**Finding the strain along [001] under uniaxial stress that gives Sc2GaIn3N6 (P4mm) the wanted transverse strain**

Using PET-OMAD-S in UPET, we look for the strain along [001] under uniaxial stress at which the transverse strain of Sc2GaIn3N6 (P4mm) equals -0.348 % to within 0.070 %. Keep in mind that calculations are available only at -2.4, -1.2, +1.2 and +2.4 %, so the answer has to be one of these settings.

We start at -1.2 % and obtain 0.389 %. So far the result is too high. Recall that a crystal that is stretched in one direction usually shrinks across it. Following that, we try +2.4 % next and obtain -0.626 %. The linear estimate through the last two runs is about +1.4 %. At +1.2 %, the nearest setting available, the result is -0.313 %. This meets the target of -0.348 % within the tolerance, so no further runs are needed.